## Strain along [110] under uniaxial stress required for a given uniaxial stress of HfSnO4 (P-42_1m)

Calculations with r2SCAN in VASP 6.6.1 determine which strain along [110] under uniaxial stress brings the uniaxial stress of HfSnO4 (P-42_1m) to -11.81 GPa, within 1.00 GPa. The settings at which a run can be performed are -3, -1.5, +1.5 and +3 %, and no intermediate values are available.

The first run, at +1.5 %, gives 5.55 GPa. The current value is too high. Since more stretching needs more tensile stress, the next run moves to -1.5 %, which gives -5.95 GPa. Fitting a straight line to the last two results puts the target near -3.0 %. The run is made at -3 %, the nearest available setting, and gives -12.28 GPa. The value is within the tolerance. The search ends.

All runs are collected in the following table in chronological order.

```
strain (%),uniaxial stress (GPa)
1.5,5.55
-1.5,-5.95
-3,-12.28
```